Target: strain normal to the plane of HfW3C2 (P6_3/mmc) at -0.973 % ± 0.200 %. Variable: biaxial strain in the (0001) plane. Method vdW-DF-cx, program SIESTA. Runs are available only at -2, -1, +1 and +2 %.

At -2 %: 1.885 %. -1 % was chosen next because a crystal that is stretched in a plane usually gets thinner across it and the value so far is too high. It gives 0.955 %. A line through the last two results gives about +1.1 %. Nearest setting is +1 %, result -0.967 %. That meets the tolerance. No further runs needed.

Run list, in order of execution:

<table>
<tr><th>strain (%)</th><th>normal strain (%)</th></tr>
<tr><td>-2</td><td>1.885</td></tr>
<tr><td>-1</td><td>0.955</td></tr>
<tr><td>1</td><td>-0.967</td></tr>
</table>